## Matching a required minimum direct gap within crystals that contain gallium

The question is which of these 10 crystals that contain gallium has a minimum direct gap of 0.798 eV, within 0.060 eV. The minimum direct gap is calculated with LDA in SIESTA, one candidate at a time. All geometries come from an earlier relaxation with r2SCAN+D3(BJ). Here is the mean atomic mass for all candidates, which was known beforehand.

```
candidate     structure  mean atomic mass (u)
Ga3In3Te2Se4         Cm                 93.73
GaIn3S4              Cm                 67.80
Ga8Se5S3           P3m1                 65.55
GaS            P6_3/mmc                 50.89
Ga2SeS              R3m                 62.62
GaB3N4             Imm2                 19.77
GaIn3Se3S          P3m1                 85.39
GaB7N8             Imm2                 16.09
Ga2InSe3             Cm                 81.86
GaSb3Te2Se4          Cm                100.61
```

Among crystals that contain gallium, a higher mean atomic mass has mostly gone with a smaller minimum direct gap in earlier results, so the next candidate is chosen accordingly.

The first candidate is GaS, with a minimum direct gap of 1.633 eV. The last result lies above the target. Going to a higher mean atomic mass, the choice is Ga3In3Te2Se4 with 93.73 u, giving 0.388 eV. Drawing a straight line through the last two results gives a mean atomic mass of roughly 79.62 u. The closest remaining match is Ga2InSe3 at 81.86 u, with a result of 0.481 eV. That is too low, so the next pick has a lower mean atomic mass: Ga8Se5S3, with 65.55 u. It gives 1.010 eV. Linearly, the last two results point to a mean atomic mass near 72.09 u. The next candidate is GaIn3S4, whose mean atomic mass of 67.80 u is nearest, and it gives 0.704 eV. No hit this time. The computed values point to a mean atomic mass between 65.55 u and 67.80 u for the crystal we are after, and no remaining candidate sits in that range. GaIn3S4 came closest with 0.704 eV.